The question was which biaxial strain in its plane gave Sb2Se3 (single layer) a band gap of 1.126 eV, within 0.009 eV. It was answered with calculations using HSE06 in VASP 6.6.1. Before these calculations, the structures had been relaxed with PBE. Only the settings -2, -1, 0, +1 and +2 % were available for the runs.

The search began at +1 %, which gave 1.176 eV.

As the value exceeded the target and one run could not show the direction, a second run was made at +2 %. It returned 1.129 eV. The tolerance was met at this point, and the search ended.